Question: which of these 14 crystals that contain lanthanum reaches a Young's modulus of 193.2 GPa, within 9.0 GPa? We answer it with LDA in the unnamed code, one candidate per run. Here is the mean nearest-neighbour distance for each candidate, taken from earlier calculations.

```
candidate           mean nearest-neighbour distance (Å)
LaCo2Ge (R-3m)                                    2.447
La2I3Br3 (Amm2)                                   3.067
LaYI2O2 (Imma)                                    2.605
BaLaZr2O6 (Fm-3m)                                 2.232
BaLaFe2O6 (Fm-3m)                                 2.059
LaScO3 (C2/m)                                     2.088
LaScNb2O8 (C2)                                    1.947
La2MnRuO6 (Fm-3m)                                 2.043
La2MnCoO6 (Fm-3m)                                 2.033
LaScTaNbO8 (C2)                                   1.951
LaNbSiGeO8 (I-4m2)                                1.773
LaScTa2O8 (C2)                                    1.957
BaLaTi2O6 (Fm-3m)                                 2.113
LaNbSi2O8 (I-4m2)                                 1.730
```

This rule holds for crystals that contain lanthanum in earlier results: if the mean nearest-neighbour distance is larger, the Young's modulus is mostly lower. It guides the search. The first candidate is LaScNb2O8. The calculation gives 155.8 GPa. This is too low. So we pick a crystal with a smaller mean nearest-neighbour distance: LaNbSiGeO8, with 1.773 Å. It gives 197.0 GPa. This matches the target of 193.2 GPa. The search ends here.